Using CP2K 2026.2 with LDA, we screen 13 crystals that contain silicon one by one for a volume per atom of 10.227 Å³ within 0.600 Å³.

The mean atomic mass, already known, is listed for each candidate:

| candidate | mean atomic mass (u) |
|---|---|
| SiGeSnPb (Pmm2) | 106.7 |
| Si6GeSn (P3m1) | 45.0 |
| Si7Sn (R3m) | 39.4 |
| SiSn2N4 (P2_1/m) | 45.9 |
| Fe3Si (Fm-3m) | 48.9 |
| SiGeSn (Cm) | 73.1 |
| ZnGa2SiAs4 (I-42m) | 66.6 |
| ZrSiO4 (P-42_1m) | 30.6 |
| TiSi2O6 (C222) | 22.2 |
| Si4Ge7Sn (Cm) | 61.6 |
| Si2Se3S (P1) | 54.2 |
| ZrNiSi2 (Pmn2_1) | 51.5 |
| SiGe (Iba2) | 50.4 |

Guided by earlier results, in which crystals that contain silicon with a higher mean atomic mass mostly show a larger volume per atom, the search proceeds accordingly.

The calculation begins with Si6GeSn and yields 21.270 Å³. Too high. A lower mean atomic mass is needed, so ZrSiO4 (mean atomic mass 30.6 u) is calculated, giving 9.918 Å³. This crystal fulfils the requirement, and the search is complete after two runs.